Candidates are drawn from 11 crystals of space group P4/mmm that contain platinum, and for each in turn the net spin moment per atom is calculated with PBEsol in SIESTA 5.4.2. The aim is a value of 2.25 μB, within 0.04 μB.

For each candidate, the density of states near the Fermi level has already been calculated. The values are as follows.

| candidate | DOS within 0.2 eV of the Fermi level (states/eV per atom) |
|---|---|
| Fe4CoPt5 | 0.7 |
| CoPt | 1.1 |
| Fe6CoPt | 0.6 |
| Fe3Pd4Pt | 0.8 |
| Co2NiPt | 1.1 |
| Co3PdPt2 | 1.2 |
| Mn5Ni4Pt | 0.6 |
| Fe3Ni4Pt | 0.7 |
| Fe5Co2NiPt2 | 0.8 |
| Mn4Co3Pt | 0.7 |
| FeNi6Pt | 1.2 |

Within crystals of space group P4/mmm that contain platinum, earlier work shows that a smaller net spin moment per atom is mostly found together with a higher density of states near the Fermi level, and candidates are chosen accordingly. The search begins with FeNi6Pt, which gives 0.85 μB. With the result below the target, Fe6CoPt follows, having a density of states near the Fermi level of 0.6 states/eV per atom, which is lower. Its result is 2.28 μB. This crystal meets the target within the tolerance and is the one sought, found after two runs.